Screening crystals that contain aluminium for a target volume per atom

Using UPET with PET-OMat-S, we calculate the volume per atom of 11 crystals that contain aluminium, one at a time, until one reaches 21.97 Å³ within 0.50 Å³.

The table below gives the known mean atomic mass of every candidate.

| candidate | structure | mean atomic mass (u) |
|---|---|---|
| TiAl | P-6m2 | 37 |
| Al3Ga2InAs6 | P1 | 65 |
| AlGa5SbP5 | P3m1 | 54 |
| Na3AlGeSe | Ima2 | 41 |
| Al3Co2Rh | P4/mmm | 50 |
| Al5GaSb2As3P | Pm | 59 |
| Li2AlGaGe2 | R3m | 43 |
| VAlO4 | P6_3mc | 24 |
| Sc2AlIn2N5 | C2/m | 42 |
| AlBiS3 | P2_1/m | 66 |
| Sc3Al3B2N8 | Pm | 22 |

Earlier results for crystals that contain aluminium show that those with a higher mean atomic mass mostly have a larger volume per atom, which guides our choice among them. The first candidate is Al5GaSb2As3P, with a volume per atom of 25.17 Å³. The value is above the target. The next candidate should have a lower mean atomic mass. Al3Co2Rh has 50 u, and it gives 12.27 Å³. Drawing a straight line through the latest two results gives a mean atomic mass of about 57 u. We calculate AlGa5SbP5 (54 u) and obtain 22.23 Å³. With this result the crystal meets the target of 21.97 Å³, and we stop after three runs.